We want a crystal with a substitution energy of 1.6 eV, within 0.2 eV, from a list of 9 nitrogen-doped crystals that contain germanium. Method: PBE, program: Quantum ESPRESSO 7.5, one candidate per run.

Below is the distance to the site's neighbours per candidate, as found in earlier calculations.

| candidate | crystal structure | defect | mean distance to neighbours (Å) |
|---|---|---|---|
| GeO2 | P3_121 | N-doped, cell of 27 atoms | 1.85 |
| Si3Ge | R-3m | N-doped, cell of 32 atoms | 2.06 |
| Si2GeC | P6_3mc | N-doped, cell of 32 atoms | 2.07 |
| GePb2C | R3m | N-doped, cell of 28 atoms | 2.44 |
| Si4GeC | Cm | N-doped, cell of 36 atoms | 2.05 |
| Y2SiGeO7 | Cm | N-doped, cell of 33 atoms | 1.82 |
| SrGePbO4 | P2_12_12_1 | N-doped, cell of 28 atoms | 1.86 |
| Zr2Ge2PCl | P4mm | N-doped, cell of 24 atoms | 2.58 |
| Ge3C | P3m1 | N-doped, cell of 36 atoms | 2.18 |

For nitrogen-doped crystals that contain germanium, past results show distance to the site's neighbours and substitution energy mostly moving in opposite directions: a larger distance to the site's neighbours, a lower substitution energy. That steers the search.

1. We started with N-doped Ge3C. Its substitution energy comes out at -0.3 eV.
2. That falls short. Trying a smaller distance to the site's neighbours with N-doped Si3Ge (2.06 Å) gives 1.6 eV.

That matches 1.6 eV within the tolerance, so this is our crystal.